This section looks at the minimum direct gap of WMoSe4 (single layer). We look for the biaxial strain in its plane where it equals 2.411 eV, within 0.020 eV. All runs use PBE0@PBE in GPAW 26.7.0. The structures used here come from an earlier relaxation with r2SCAN. The runs are limited to 0, +1, +2 and +3 %.

We start at 0 %. The result is 2.651 eV.

The search started at one end of the range, and the result was too high. That leaves only the settings on one side. I chose +2 % for the next run. The result was 2.422 eV.

This is within the tolerance, and the search is finished.